Finding the share of Os replaced by Fe that gives In3Os (P4_2/mnm) a chosen formation energy

The aim is to find the share of Os replaced by Fe giving In3Os (P4_2/mnm) a formation energy of 0.014 eV/atom, accurate to 0.001 eV/atom. Each run is a PBEsol calculation in GPAW 26.7.0. We can run calculations at 0, 25, 50 and 100 % and at no other settings.

A first calculation at 0 % yields 0.020 eV/atom. With the first run at the end of the available range and its result too high, the search can only move one way. Next is 25 %, which gives 0.019 eV/atom. Since the last step fell short of the target while moving the right way, we continue to 50 %. The result is 0.014 eV/atom. This meets the target of 0.014 eV/atom within the tolerance, so no further runs are needed.